### Locating a desired maximum zone-centre phonon frequency without LO shift among crystals that contain strontium

I searched 10 crystals that contain strontium for a maximum zone-centre phonon frequency without LO shift of 500.6 cm⁻¹ within 20.0 cm⁻¹. The maximum zone-centre phonon frequency without LO shift of each candidate was computed individually with MACE-MPA-0 in MACE. The following table gives the known mean atomic mass for every candidate.

```
candidate           mean atomic mass (u)
BaSrZrTiO6 (Pmmm)                   46.0
SrAl2PbO6 (Imm2)                    44.5
SrTiAl2O6 (P4/mmm)                  28.5
SrGa2O4 (Cc)                        41.6
SrSi2Pb2 (P-3m1)                   111.6
Sr2ZrNbS2O4 (I4/m)                  48.7
BaSrAl2As2 (Pm)                     71.5
Sr2RuMoO6 (I4/m)                    46.8
SrEu3O4 (Pm-3m)                     75.9
SrZrAl2O6 (P4/mmm)                  32.9
```

The choice was guided by earlier results for crystals that contain strontium, in which a higher mean atomic mass mostly came with a lower maximum zone-centre phonon frequency without LO shift. I began with BaSrAl2As2, which gave 263.7 cm⁻¹. This is too low, so I turned to a crystal with a lower mean atomic mass: Sr2RuMoO6, whose mean atomic mass is 46.8 u. It gave 508.0 cm⁻¹. Its value matches the target of 500.6 cm⁻¹ within the tolerance, so this is the crystal I was looking for.